Identifying a crystal of specified surface energy among films that contain gallium

Calculations with PET-MAD-S 1.6, performed in UPET for one candidate at a time, are used to find which of 12 films that contain gallium has a surface energy of 0.849 J/m² to within 0.050 J/m².

The table below lists the mean nearest-neighbour distance of the candidates, taken from earlier calculations.

| candidate | crystal structure | film | mean nearest-neighbour distance (Å) |
|---|---|---|---|
| TiGa6W(010) | C2/m | 9.5 Å | 2.61 |
| GaBi(110) | zinc blende | 4.6 Å | 2.72 |
| GaIn2SbAs2(010) | Imm2 | 6.4 Å | 2.57 |
| GaSe(11-20) | NiAs type | 3.8 Å | 2.55 |
| GaInP2(11-20) | P3m1 | 10.0 Å | 2.39 |
| Sc2GaN3(10-10) | P-3m1 | 5.4 Å | 1.95 |
| AlGa3In2N6(10-10) | P31m | 14.8 Å | 1.93 |
| GaIn4Sb5(010) | Cm | 7.0 Å | 2.75 |
| LiGaPd2(110) | Heusler | 10.5 Å | 2.56 |
| Ga4InP5(010) | Cm | 5.8 Å | 2.35 |
| AlGaInBSb4(010) | Cm | 6.4 Å | 2.48 |
| Al3Ga2As2P3(100) | Imm2 | 7.9 Å | 2.36 |

Among films that contain gallium, a larger mean nearest-neighbour distance has in earlier results mostly gone with a lower surface energy, and the selection is guided accordingly. The first calculation, for GaSe(11-20), gives 0.097 J/m². The value is below the target. A smaller mean nearest-neighbour distance is therefore sought, and Ga4InP5(010) (2.35 Å) is calculated next, giving 0.881 J/m². Accordingly, this is the crystal sought, and the search is concluded.